### The pressure that gives K5AgTe3 (P-62m) a chosen mean nearest-neighbour distance

This entry records a search for the pressure at which K5AgTe3 (P-62m) attains a mean nearest-neighbour distance of 3.097 Å to within 0.003 Å, using PET-MAD-S 1.6 in UPET. For this question the available runs cover 0, 0.5, 1 and 2 GPa only.

The first run, at 0 GPa, gives 3.155 Å. So far the result is too high. It is known that pressure usually brings the atoms closer together, so 1 GPa is the natural next step, and it gives 3.119 Å.

Taking a straight line through the previous two runs, the target falls at about 1.61 GPa, and the closest setting that can be used, 2 GPa, produces 3.099 Å. This result lies within the tolerance, and the search ends.